We want the biaxial strain in the (0001) plane at which GaBPN (P3m1) has a band gap of 0.28 eV, to within 0.01 eV. To find it we run AM05 in VASP 6.6.1 at several settings. Calculations can be done at 0, +1.2, +2.4 and +3.6 %, and at no other setting.

Our first setting is 0 %. It gives 0.48 eV. With the first run at an end of the range and its value too high, there is just one side left to search. Next in line is +2.4 %, giving 0.37 eV.

A straight line through the last two runs reaches the target at about +4.4 %. The nearest setting we can use is +3.6 %, and it gives 0.28 eV. That meets the target of 0.28 eV within the tolerance, so no further runs are needed.